The aim is to find the thickness of a film with (001) faces at which the work function of ZrSi2 (Cmcm) reaches 3.98 eV, within 0.01 eV. This is determined by a series of AM05 calculations in SIESTA. The crystal structures used in these calculations had previously been relaxed with PBE. Within this study, a crystal can be evaluated at 3.7, 5.5, 7.4 and 9.2 Å only.

A first calculation is made at 9.2 Å and returns 4.09 eV. The first run used the extreme setting, and the value it gave is too high. Only settings on one side of the range remain, so 5.5 Å is tried next. It gives 4.06 eV. The previous step went the right way without going far enough. A run at 3.7 Å, beyond it, yields 3.98 eV. The target of 3.98 eV is thereby met within the tolerance, and the search stops here.